## The volume per atom of Sn (diamond) as a function of biaxial strain in the plane normal to [001], and where it hits the target

We look for the biaxial strain in the plane normal to [001] that brings the volume per atom of Sn (diamond) to 36.69 Å³, within 0.06 Å³, calculating each setting with PBE in the unnamed plane-wave code. Only the settings -1.84, -0.73, 0 and +1.17 % are available, so the search is limited to these values.

Run one is at 0 %. It gives 36.86 Å³. The value so far is too high. Since stretching a crystal usually gives it more volume, we move to -0.73 %, which gives 36.58 Å³. The search stops here. The results for -0.73 % and 0 %, adjacent settings, enclose the target of 36.69 Å³, but neither is close enough. We record -0.73 %, with 36.58 Å³, as the closest, and estimate by linear interpolation that the target would be reached at about -0.44 %.